Which of 11 crystals that contain phosphorus has an effective electron mass of 0.553 mₑ, within 0.020 mₑ? The effective electron mass is calculated with PBEsol in Quantum ESPRESSO, one candidate at a time. For each candidate, the minimum direct gap from earlier calculations is:

```
candidate,structure,minimum direct gap (eV)
Al2Ga2Sb3P,P-4m2,0.6
BPO4,I-4,7.5
AlPO4,I-4,5.8
BP,zinc blende,3.4
B2PN,Pmc2_1,0.9
LiZnPO4,Pnma,4.2
Al2InP3,P3m1,1.8
SiP2O7,P6_3/m,6.1
Ga3InP4,P3m1,0.8
BaMgAg2P2O8,P-3m1,2.9
Al2GaSbP2,I-4m2,1.0
```

For crystals that contain phosphorus, earlier results link a larger minimum direct gap to a larger effective electron mass in most cases. The choice follows this rule.

The search starts with Al2Ga2Sb3P, which gives 0.172 mₑ.

The result lies below the target, so SiP2O7 is tried next, as its minimum direct gap is larger (6.1 eV). It gives 0.541 mₑ.

SiP2O7 gives 0.541 mₑ, which meets the target. The search took two runs.